The strain along [0001] under uniaxial stress at which GePb2C (R3m) reaches a chosen transverse strain

For GePb2C (R3m), the transverse strain is to be brought to 0.33 %, within 0.06 %, by choosing the strain along [0001] under uniaxial stress. Calculations with PET-OMat-S in UPET 0.3.1 at different settings settle the question. Here the available settings are -1.5, -0.75, +0.75 and +1.5 %, and results exist for no others.

At +1.5 %, the first run gives a value of −0.57 %. As the value we have is too low, we use the fact that a crystal that is stretched in one direction usually shrinks across it to decide where to go next. This points to +0.75 %, for which the calculation gives −0.26 %. Taking the last two runs as points on a straight line puts the target at roughly −0.68 %. Running at −0.75 %, as near to that as the settings allow, gives 0.30 %. This is within the tolerance, so the search ends here after three runs.